Crystals of space group P4/mmm: selection by transverse speed of sound

Among 16 crystals of space group P4/mmm, one is sought whose transverse speed of sound equals 3.622 km/s within 0.100 km/s. Each candidate is calculated in turn with PBE in VASP.

Before the search, the mean atomic mass of all candidates is known. The values are given below.

```
candidate	mean atomic mass (u)
Ba2TaInO6	66.64
Ca2TaAlO6	38.41
Ca2ZnCdSe4	71.73
SnPbTe2	145.28
Mg2ZrHfO6	41.43
CdPbSe2	119.39
TiAlCo2	48.18
TaNb	136.93
Mn6Ga2CN	49.51
ZrHfGe2O6	51.10
HfAlC2	57.37
Ga2Co	66.13
ScHfRu2	106.40
TaVC2	63.98
NaLaPI	79.94
MgIn3	92.19
```

Among crystals of space group P4/mmm, a higher mean atomic mass has mostly gone with a lower transverse speed of sound in earlier results, and the search makes use of this. Starting with CdPbSe2, the search obtains a transverse speed of sound of 1.827 km/s. Since the result is below the target, a crystal with a lower mean atomic mass is chosen next. This is HfAlC2, whose mean atomic mass is 57.37 u, and its result is 3.599 km/s. This crystal meets the target of 3.622 km/s within the tolerance, and the search ends after two runs.